Screening crystals of space group P2 that contain oxygen for a target minimum optical phonon frequency

Among 8 crystals of space group P2 that contain oxygen, the search looks for a minimum optical phonon frequency of 114.98 cm⁻¹, within 3.00 cm⁻¹. Each candidate is calculated in turn with r2SCAN in the unnamed code.

The volume per atom of each candidate, known from earlier calculations:

```
candidate  volume per atom (Å³)
ZrTi3O8                    10.8
Sc2TaNbO8                  11.6
TaNbIn2O8                  12.1
TaNbGa2O8                  10.6
HfSiO4                     15.3
SnSiO4                     13.9
SiGeO4                     13.1
TaNbBi2O8                  13.3
```

Earlier results show a pattern for crystals of space group P2 that contain oxygen. Those with a larger volume per atom mostly have a lower minimum optical phonon frequency, which guides the next pick.

First: HfSiO4, with a minimum optical phonon frequency of 47.92 cm⁻¹. Below the target. A smaller volume per atom is tried with TaNbIn2O8 (12.1 Å³), which gives 114.50 cm⁻¹. This is the crystal that was sought, and the search ends.